The strain along [1-100] under uniaxial stress required for the band gap of WMo3O8 (P-6m2) to reach 0.430 eV, within a tolerance of 0.010 eV, is located by a series of LDA runs in SIESTA 5.4.2. Structural relaxation was performed separately, using rev-vdW-DF2, before the properties were computed. Only the settings -2, -1, 0, +1 and +2 % were accessible to the calculations.

An initial run at 0 % yields 0.481 eV. Since the value is too high and its dependence on the setting is not yet known, a run at −2 % is added, giving 0.623 eV. The target is estimated at roughly +0.7 % by a straight line through the last two points. The calculation is performed at the nearest available setting, +1 %, giving 0.425 eV. The target of 0.430 eV is thus met within the tolerance, and no further runs were required.